The volume per atom of PdPt3Si4 (Pm) is to be brought to 14.734 Å³, within 0.010 Å³, by choosing the biaxial strain in the (010) plane. LDA calculations in VASP 6.6.1 are used. Calculations are available only at 0, +0.75, +1.5 and +2.25 %.

The first run is made at 0 %. The result is 14.656 Å³. The last result was too low. In general, stretching a crystal usually gives it more volume. This led to +0.75 % as the next setting, with a result of 14.734 Å³. The result lies within the tolerance. No further runs were needed.